## Picking a crystal from crystals that contain copper by its longitudinal speed of sound

We search 11 crystals that contain copper for a longitudinal speed of sound of 4.6 km/s, within 0.1 km/s, running PBEsol in VASP for one candidate at a time.

From earlier calculations, the volume per atom of each candidate is already known:

| candidate | volume per atom (Å³) |
|---|---|
| CdCuAgSiSe4 (I-4) | 23.43 |
| Sr2Cu2SeSF2 (P4mm) | 17.00 |
| ZrCu2Si2 (I4/mmm) | 14.07 |
| MgCu2 (P6/mmm) | 14.02 |
| ZrInCu2 (Heusler) | 15.97 |
| Cu3PSe4 (P-43m) | 20.21 |
| TiCu (CsCl type) | 14.06 |
| ScAlCu2O4 (C2/m) | 11.29 |
| Al3Cu5 (Cmmm) | 12.42 |
| Sr2NiCuSb2 (P-6m2) | 24.99 |
| Mg2AlCuTe4 (I-42m) | 30.01 |

We choose candidates with one rule in mind: in earlier results for crystals that contain copper, those with a larger volume per atom mostly had a lower longitudinal speed of sound.

First up is Cu3PSe4, which gives 4.4 km/s.

That's too low, so next is a crystal with a smaller volume per atom: ZrInCu2, at 15.97 Å³. It gives 4.9 km/s.

From the last two results, a linear estimate places the target at a volume per atom of about 18.51 Å³. Among the candidates left, Sr2Cu2SeSF2 with 17.00 Å³ is nearest. It gives 4.6 km/s.

This crystal meets the target, and the search ends after three runs.